To find a crystal among 10 crystals of space group Pm-3m whose transverse speed of sound is 4.2 km/s, within 0.1 km/s, we run PET-MAD-S 1.6 calculations in UPET 0.3.1 for one candidate at a time.

For each candidate the volume per atom is already known from earlier calculations. These values are collected below.

| candidate | volume per atom (Å³) |
|---|---|
| LaB6 | 10.4 |
| Lu4Bi3P | 27.1 |
| Sc3InC | 18.7 |
| ZnSn3Te4 | 30.3 |
| SrCd3F8 | 13.7 |
| Ca3AsCl3 | 27.1 |
| BaSr3F8 | 17.1 |
| GePb3Se4 | 28.1 |
| Lu4Se3S | 21.5 |
| Ta3MoC4 | 10.9 |

Earlier results for crystals of space group Pm-3m show that those with a larger volume per atom mostly have a lower transverse speed of sound. This guides the choice of the next candidate.

For Ca3AsCl3, the first candidate, the result is 3.2 km/s. This is too low, so we turn to a crystal with a smaller volume per atom: Sc3InC, with 18.7 Å³. It gives 4.2 km/s. This is the crystal we wanted, and the search ended after two runs.